The search varies the share of Si replaced by Sn until the mean nearest-neighbour distance of Si3N4 (P6_3/m) matches 2.040 Å within 0.020 Å, using MS2 in VASP 6.6.1. Only the settings 0, 16.7, 50, 83.3 and 100 % are available for this search.

The search begins at 16.7 %, which yields 1.747 Å. The value is too low, and a single run gives no direction, so the next run uses 0 %. It yields 1.731 Å. The last step went the wrong way, so the next run lies on the other side, at 50 %. It gives 1.814 Å. Continuing the same way, the search tries 83.3 %, which yields 1.949 Å. The last step moved the right way but not far enough, so the next run goes further, to 100 %. It gives 2.032 Å. The value falls within the tolerance of the target, which ends the search.

All runs appear below in the sequence in which they were carried out.

```
share replaced (%)  mean nearest-neighbour distance (Å)
16.7                                              1.747
0                                                 1.731
50                                                1.814
83.3                                              1.949
100                                               2.032
```